The aim is to establish, by PBE calculations in VASP, the pressure at which the density of states near the Fermi level of Y2PTe2S (P-3m1) equals 0.890 states/eV per atom to within 0.010 states/eV per atom. Only the settings 0, 2, 4 and 8 GPa are available for calculation.

Starting at 0 GPa, the value obtained is 0.962 states/eV per atom. Because the first setting was at the edge of the range and its value was too high, the remaining settings all lie in one direction. 4 GPa follows and returns 0.829 states/eV per atom.

A straight line through the last two runs suggests 2.2 GPa. The nearest setting that can be used is 2 GPa, giving 0.889 states/eV per atom. This is within tolerance of the target, so the search ends after three runs.